Adjusting the strain along [111] under uniaxial stress to reach a target band gap in CdTe (zinc blende)

The question was at which strain along [111] under uniaxial stress the band gap of CdTe (zinc blende) comes to 0.72 eV, within 0.01 eV. I answered it by calculations with PBE in ABINIT. The crystal structures had been relaxed beforehand with PBEsol. Only the settings -3, -2, -1 and 0 % can be run, and no values in between.

I began at 0 %, which gave 0.75 eV.
With the extreme setting of the first run giving too high a result, every remaining candidate lay on a single side of it. Of these, -2 % was tried next, and the calculation returned 0.69 eV.
A linear estimate based on the last two runs gives about -1.0 %, so I took the nearest available setting, -1 %. It gave 0.72 eV.
With this result the target is met within the tolerance, after three runs.